Which of 16 crystals of space group P4/mmm has a Young's modulus of 233 GPa, within 9 GPa? We calculate the Young's modulus one candidate at a time with SevenNet-0 in SevenNet. Values of the formation energy from earlier calculations are available for all candidates and appear in the table that follows.

\begin{tabular}{lr}
\hline
candidate & formation energy (eV/atom) \\
\hline
Sr6TeCN2 & -0.3652 \\
BaHfSnPbO6 & -2.4074 \\
La6MgInC2 & -0.2710 \\
Sc2GaInN4 & -0.9314 \\
TiTaC2 & -0.8353 \\
Al2FeRu & -0.5419 \\
Pb2TeSe & -0.4843 \\
NaLaTi2O6 & -3.0777 \\
TaCo6W & -0.1361 \\
Sr2HfRuO6 & -2.5748 \\
TiWC2 & -0.5544 \\
CaZrAl2O6 & -2.9280 \\
Fe5Ni2Pt3 & -0.1301 \\
TaCo2Ag & 0.1828 \\
KYHf2O6 & -3.2274 \\
SrNb2PbO6 & -2.3886 \\
\hline
\end{tabular}

Since earlier results for crystals of space group P4/mmm show a higher formation energy mostly accompanying a lower Young's modulus, the search among them relied on this tendency.

The first calculation, for TiWC2, yields 255 GPa. Since the result lies above the target, we turn to a crystal with a higher formation energy, namely La6MgInC2 (-0.2710 eV/atom), which yields 52 GPa. Following a linear estimate of about -0.5237 eV/atom for the formation energy, we choose Al2FeRu, the closest remaining candidate at -0.5419 eV/atom, and obtain 181 GPa. After three runs, no untried candidate remains with a formation energy between -0.5544 eV/atom and -0.5419 eV/atom, which is the interval where the results and the guiding rule place the wanted crystal. Of the crystals computed, TiWC2 came closest, with 255 GPa.